The search described below seeks the pressure at which PbSe (rock salt) has a bulk modulus of 53.91 GPa, within 1.00 GPa, with every run done with PBEsol in Quantum ESPRESSO 7.5. Runs are available at 0, 2, 4 and 6 GPa and at no other settings, which means the setting in question can only be one of these.

At 4 GPa, the first value obtained is 71.53 GPa. Being too high, this value calls for a second run to settle the direction, made at 0 GPa and giving 54.07 GPa. That is close enough to 53.91 GPa to fall within the tolerance, and no further runs were needed.